To find a crystal with a bulk modulus of 40.1 GPa, within 1.0 GPa, among 8 crystals that contain silicon, we calculate the bulk modulus of the candidates one by one, with rVV10 in the unnamed code. For each candidate the volume per atom is known from earlier calculations, and the values are as follows.

```
candidate   structure  volume per atom (Å³)
SiS2        CdI2 type                 18.66
SiSe2       CdI2 type                 22.31
Al2Si2TeS        P2/m                 24.92
Zn2SiGeSe6         R3                 23.09
SiO2        CdI2 type                  9.69
Al4Si4TeS3         Pm                 23.60
ZnGa2SiAs4      I-42m                 23.31
ScSiTe3         P-31m                 31.12
```

In earlier results for crystals that contain silicon, the volume per atom and the bulk modulus mostly move in opposite directions: a larger volume per atom tends to come with a lower bulk modulus. This informs which candidate we take. The search begins with Al2Si2TeS, whose bulk modulus turns out to be 37.6 GPa. Since the value is too low, we pick a candidate with a smaller volume per atom. That is Al4Si4TeS3, at 23.60 Å³, which yields 38.0 GPa. The straight line through the two most recent results meets the target at a volume per atom near 16.67 Å³. So SiS2 is next, at 18.66 Å³, and it gives 45.9 GPa. Treating the last two results as lying on a straight line, we expect the target near a volume per atom of 22.29 Å³. We take SiSe2, whose volume per atom of 22.31 Å³ is closest, and get 39.7 GPa. That matches the target of 40.1 GPa, so this crystal is the one sought.